The question here is at which biaxial strain in the (001) plane the volume per atom of LaAu (Cmcm) reaches 28.072 Å³, within 0.030 Å³. We answer it with PET-OMat-S calculations in UPET. The available settings are -1, -0.5, 0, +0.5 and +1 %, and no others can be run.

Our first run is at 0 %, with a result of 27.934 Å³. Given that stretching a crystal usually gives it more volume, and with the last value too low, the search moves on to +1 %. That run gives 28.194 Å³. A linear estimate based on the last two runs lands at about +0.53 %. The run at the nearest setting, +0.5 %, gives 28.067 Å³. This is close enough to the target of 28.072 Å³, which ends the search after three runs.